# Searching crystals that contain gallium for a target longitudinal speed of sound

This search looks among 10 crystals that contain gallium for one whose longitudinal speed of sound equals 6.326 km/s, within 0.200 km/s. Candidates are calculated one after the other with SevenNet-l3i5 in SevenNet 0.13.0.

The table below lists the mean nearest-neighbour distance of each candidate, taken from earlier calculations.

\begin{tabular}{lrr}
\hline
candidate & structure & mean nearest-neighbour distance (Å) \\
\hline
Al3Ga3PN5 & P1 & 1.9554 \\
Sc2AlGaN4 & Cm & 2.1185 \\
Al3GaPN3 & Pm & 1.9627 \\
GaBP2 & P-4m2 & 2.0646 \\
Al5GaSb5As & Pm & 2.6341 \\
ScGaInN3 & P3m1 & 2.2418 \\
Al5GaN6 & R3 & 1.9055 \\
AlGaIn2Se6 & R3 & 2.6073 \\
Ga3In2P5 & C2 & 2.4253 \\
SrTiGaIr & F-43m & 2.8470 \\
\hline
\end{tabular}

In earlier results for crystals that contain gallium, the longitudinal speed of sound mostly falls as the mean nearest-neighbour distance rises, so that a larger mean nearest-neighbour distance goes with a lower longitudinal speed of sound. The candidates are chosen accordingly.

For the first candidate, Al3GaPN3, the calculation gives 7.899 km/s. Since the value is too high, a candidate with a larger mean nearest-neighbour distance is chosen next. This is ScGaInN3, whose mean nearest-neighbour distance is 2.2418 Å, and its result is 6.224 km/s. With this result inside the tolerance, the crystal is identified, and the workflow stops after two runs.